The band gap of 10 sheets that contain zirconium is calculated one candidate at a time, with LDA in Quantum ESPRESSO, until one comes within 0.040 eV of 0.818 eV.

The candidates and their mean nearest-neighbour distances, taken from earlier calculations, are as follows.

```
candidate	form	mean nearest-neighbour distance (Å)
ZrTe2	2 layers	2.860
ZrSnSe4	single layer	2.663
ZrSe2	single layer	2.655
ZrHfSe10	single layer	2.533
ZrS2	3 layers	2.532
ZrS3	single layer	2.329
ZrHfI2N2	single layer	2.427
Zr2PtSnSe8	single layer	2.564
ZrO2	single layer	2.090
Zr2Se3S	single layer	2.588
```

For sheets that contain zirconium, a larger mean nearest-neighbour distance has in earlier results usually been accompanied by a smaller band gap. The next candidate was selected accordingly. The first candidate is Zr2PtSnSe8, with a calculated band gap of 0.280 eV. The value falls short of the target. The next candidate therefore has a smaller mean nearest-neighbour distance: ZrS2, at 2.532 Å, which gives 0.798 eV. As the result lies within the tolerance, the search ended with this crystal.